### Searching crystals that contain tantalum for a target density of states near the Fermi level

Which of 14 crystals that contain tantalum has a density of states near the Fermi level of 0.251 states/eV per atom, within 0.030 states/eV per atom? We answer this by calculating one candidate at a time with PBEsol in the unnamed plane-wave code.

The table below lists the mean nearest-neighbour distance of each candidate, known from earlier calculations.

| candidate | mean nearest-neighbour distance (Å) |
|---|---|
| Ta2C (CdI2 type) | 2.178 |
| ZrTaCu (I4mm) | 2.766 |
| TaW5Mo2 (Pm) | 2.715 |
| TaGe (I-4m2) | 2.576 |
| Ti2TaBi (P4/mmm) | 2.865 |
| Hf2TaN3 (P-6m2) | 2.239 |
| TaVC2 (P4/mmm) | 2.148 |
| TaW (P4/nmm) | 2.758 |
| TaP (WC type) | 2.518 |
| TaNbSe8 (P422) | 2.560 |
| TaW7 (C2/m) | 2.732 |
| HfTaCN (R3m) | 2.218 |
| TiTaAlW (P4mm) | 2.739 |
| TiTaMo2 (P2/m) | 2.694 |

To guide the choice, we rely on a trend seen in earlier results for crystals that contain tantalum: where the mean nearest-neighbour distance is larger, the density of states near the Fermi level is mostly higher as well.

1. We begin with TaW. Result: 0.600 states/eV per atom.
2. We are above the target and go to a smaller mean nearest-neighbour distance: the calculation for TaNbSe8, with a mean nearest-neighbour distance of 2.560 Å, yields 0.242 states/eV per atom.

This crystal is therefore the one we were looking for, and the search ends after two runs.